**Determination of the biaxial strain in the (001) plane at which Si2N2O (Cmc2_1) attains a given volume per atom**

The question to be answered is at which biaxial strain in the (001) plane the volume per atom of Si2N2O (Cmc2_1) reaches 12.608 Å³, within 0.030 Å³. It is answered by calculations with MACE-MPA-0 in MACE 0.3.16. Calculations can be carried out at the following settings only: 0, +1, +2 and +3 %.

First, the calculation is carried out at +1 %. The result is 12.399 Å³. The next setting is fixed by the observation that stretching a crystal usually gives it more volume. As the present value is too low, the run is made at +2 %. It gives 12.595 Å³. The result agrees with the target within the tolerance, so the search is stopped after two runs.